Searching crystals that contain gallium for a wanted Debye temperature

Which of 8 crystals that contain gallium has a Debye temperature of 261 K, within 8 K? We calculate the Debye temperature with MACE-MPA-0 in MACE, one candidate at a time. Here is the mean atomic mass of each candidate, known before the search begins.

| candidate | mean atomic mass (u) |
|---|---|
| Y2GaInN4 (P2/m) | 52.30 |
| AlGa2As2P (Pm) | 57.87 |
| Ga5Sb3N2 (C2) | 74.19 |
| Ga4SbAsP2 (Cm) | 67.19 |
| ScAl6Ga4InN12 (P1) | 32.03 |
| GaAg2BiO4 (P-3m1) | 69.80 |
| Li2Ga2SiGe3O12 (P1) | 29.56 |
| TbZn2Ga (Heusler) | 89.85 |

We can use what earlier results tell us about crystals that contain gallium. In these, the ones with a higher mean atomic mass mostly have a lower Debye temperature, and this steers the search.

The first candidate is Li2Ga2SiGe3O12, and its Debye temperature comes out at 441 K.

The value lies above the target, so we turn to Y2GaInN4, whose mean atomic mass of 52.30 u is higher. It comes out at 409 K.

We are too high, which points to a crystal with a higher mean atomic mass. With 69.80 u, GaAg2BiO4 fits, and it gives 235 K.

Drawing a straight line through the last two results, we expect the target near a mean atomic mass of 67.19 u. The closest remaining candidate is Ga4SbAsP2, at 67.19 u, which gives 303 K.

So the search ends without a match. Going by the results so far and the rule that guided the search, the crystal we want should have a mean atomic mass between 67.19 u and 69.80 u, but none of the untried candidates falls in that range. The closest result was that of GaAg2BiO4, at 235 K.